A target maximum zone-centre phonon frequency without LO shift sought within crystals of space group I4mm

The question addressed here is which of 14 crystals of space group I4mm reaches a maximum zone-centre phonon frequency without LO shift of 115 cm⁻¹, with a tolerance of 20 cm⁻¹. It is answered by calculating the maximum zone-centre phonon frequency without LO shift with PET-MAD-S 1.6 in UPET 0.3.1, candidate by candidate. For each candidate, the volume per atom is available from earlier work and appears in the table below.

```
candidate   volume per atom (Å³)
SrZnSi3                     19.0
Zn5TeSe2S2                  20.0
GaIn2SbP2                   22.2
MoSiGe                      14.1
La4BiSb                     33.5
Zn5Sn7                      23.0
SrPd2BiAs                   22.9
YScInN3                     13.0
LaAl3Pt                     20.4
SrPd2GeAs                   19.9
WMoO5                       17.6
Mg5TeSe2S2                  20.8
Sn4PbTe4Se                  32.2
HfNbVN3                     10.6
```

In earlier results for crystals of space group I4mm, those with a larger volume per atom have, for the most part, a lower maximum zone-centre phonon frequency without LO shift. The selection of candidates takes this into account. The search begins with WMoO5, for which the calculated maximum zone-centre phonon frequency without LO shift is 916 cm⁻¹. That is too high, so the next candidate has a larger volume per atom: La4BiSb, at 33.5 Å³. It gives 117 cm⁻¹. This lies within the tolerance around the target of 115 cm⁻¹, so this crystal is the one sought. The search required two runs.